Tuning the shear modulus of Ru (hcp) by pressure

This protocol describes a search for the pressure at which the shear modulus of Ru (hcp) equals 226.80 GPa within 0.90 GPa. All runs use PBEsol in VASP. For this question, only the settings 0, 3, 6 and 9 GPa are open to us in the runs.

We start at 0 GPa and obtain 214.58 GPa. The first run used a setting at one end of the available range, and its result came out too low. Only settings on one side are left to try, so the next run uses 3 GPa. It gives 220.58 GPa. A straight line through the two latest points gives about 6.1 GPa. We run the nearest available setting, 6 GPa, and get 226.49 GPa. The result is within the tolerance, which completes the search. In total we made three runs.

For reference, all runs are collected in the following table in the order they were carried out.

```
pressure (GPa)	shear modulus (GPa)
0	214.58
3	220.58
6	226.49
```